Finding the share of Si replaced by C that gives Si (diamond) a target Debye temperature

The aim of this search is to find the share of Si replaced by C at which the Debye temperature of Si (diamond) reaches 1271.6 K, within 80.0 K. Each run is a PBEsol calculation in Quantum ESPRESSO 7.5. No run can be made at settings other than 0, 12.5, 62.5, 87.5 and 100 %.

Starting at 87.5 %, the calculation returns 1725.2 K. This is above the target, and a single run does not show which way to move, so a second run is made at 62.5 %. It gives 1280.7 K. This result is within the tolerance, so the search ends here.